The Debye temperature across crystals that contain tantalum: looking for a given value

There are 8 crystals that contain tantalum to choose from. The target is a Debye temperature of 369.7 K, with a tolerance of 10.0 K. The candidates are calculated one after another with vdW-DF in SIESTA. Each candidate has a known mean atomic mass. These values are given below.

| candidate | structure | mean atomic mass (u) |
|---|---|---|
| KTaO3 | cubic perovskite | 54 |
| HfTaC2 | P-4m2 | 96 |
| TaCdO3 | cubic perovskite | 68 |
| TaHgO3 | cubic perovskite | 86 |
| TaZnO3 | cubic perovskite | 59 |
| Li2TaNbO6 | R-3 | 38 |
| LiTaO3 | R3c | 47 |
| TaCo3 | Cu3Au type | 89 |

The choice of candidate follows earlier results. For crystals that contain tantalum, the Debye temperature mostly falls as the mean atomic mass rises. The first crystal to be calculated is Li2TaNbO6. It gives 598.5 K. The value lies above the target. A crystal with a higher mean atomic mass is therefore next. This is TaHgO3, at 86 u. The result is 355.9 K. The value lies below the target. A crystal with a lower mean atomic mass is therefore next. This is TaCdO3, at 68 u. The result is 375.7 K. The result lies within the tolerance. This crystal is the answer, found after three runs.